## ZrNb2Pb3O9 (P4/mmm): setting the in-plane stress by biaxial strain in the (001) plane

For ZrNb2Pb3O9 (P4/mmm), runs with r2SCAN in VASP 6.6.1 search for the biaxial strain in the (001) plane that brings the in-plane stress to -8.9 GPa, within 0.8 GPa. At settings other than -2, -1, +1 and +2 %, no runs can be done.

With +1 % as the starting point, the value is 3.6 GPa. It is known that more stretching needs more tensile stress. With the current value too high, that points to -2 %, and the run there gives -8.5 GPa. This falls within the tolerance, so the search for -8.9 GPa ends with two runs.